# Finding a crystal with a given band gap among crystals of space group Cm

We have 9 crystals of space group Cm. We want one with a band gap of 2.243 eV, give or take 0.100 eV. Each candidate is calculated separately with HSE06@PBE in GPAW. Before these calculations, the crystal structures had been relaxed. The method for that was PBEsol.

Before any run, we have the mean atomic mass of each candidate. It is listed below.

| candidate | mean atomic mass (u) |
|---|---|
| Cs2IBrO6 | 56.86 |
| Al2Ga2SbAsP2 | 56.51 |
| Al2Ga3P5 | 41.80 |
| AlIn3N4 | 53.43 |
| Ge3Sn2Te3S2 | 90.22 |
| GeSnTe2 | 111.63 |
| Mg2ZnCdS4 | 44.33 |
| Al2GaIn2N5 | 42.34 |
| Ge5Te4S | 90.56 |

Earlier results for crystals of space group Cm show a trend. Those with a higher mean atomic mass mostly have a smaller band gap. We use this to guide the choice.

Take GeSnTe2 first. It gives 0.455 eV. The value is below the target. Next comes a crystal with a lower mean atomic mass: Ge3Sn2Te3S2, at 90.22 u. Its result is 0.413 eV. With Ge3Sn2Te3S2, we got further from the target. The rule of thumb did not hold here. The mean atomic mass clearly is not the whole story. We fell short. So we pick Al2Ga2SbAsP2, which has a lower mean atomic mass of 56.51 u. The result is 1.242 eV. The result is too low, so the next mean atomic mass should be lower. Al2Ga3P5 has 41.80 u. It gives 2.174 eV. This meets 2.243 eV within the tolerance. So the search has found its crystal.